Which of 8 crystals that contain silver has an elastic constant C11 of 73.3 GPa, within 3.0 GPa? We calculate the elastic constant C11 with MACE-MPA-0 in MACE, one candidate at a time.

Here is the volume per atom for each candidate, as found in earlier calculations.

\begin{tabular}{lrr}
\hline
candidate & structure & volume per atom (Å³) \\
\hline
Li4InAg2Bi & R3m & 19.1 \\
GaCd2AgS4 & I-42m & 24.3 \\
TiAlAg & I4mm & 16.4 \\
Al2CuAg & P4/mmm & 15.0 \\
Al2CoAg & P4mm & 14.4 \\
Ag5Pd4Sn3 & P3m1 & 18.0 \\
Li3Ag2BrCl4 & R3m & 24.9 \\
LaAgBiSb & P4/nmm & 27.9 \\
\hline
\end{tabular}

A useful pattern from earlier results: among crystals that contain silver, a larger volume per atom mostly comes with a lower elastic constant C11. We will use this as a guide.

Our first calculation is for Al2CoAg, with a result of 112.5 GPa.

The result is above the target. Following the rule of thumb, we move to a larger volume per atom and choose Ag5Pd4Sn3 (18.0 Å³), which gives 141.8 GPa.

The rule of thumb did not hold for Ag5Pd4Sn3, whose result moved away from the target. Other things besides the volume per atom play a role, so the search goes on. We are above the target, so we go to Li3Ag2BrCl4, whose volume per atom of 24.9 Å³ is larger. This gives 29.1 GPa.

The result is below the target. Following the rule of thumb, we move to a smaller volume per atom and choose Li4InAg2Bi (19.1 Å³), which gives 71.8 GPa.

This crystal matches the target closely enough, and the search is complete.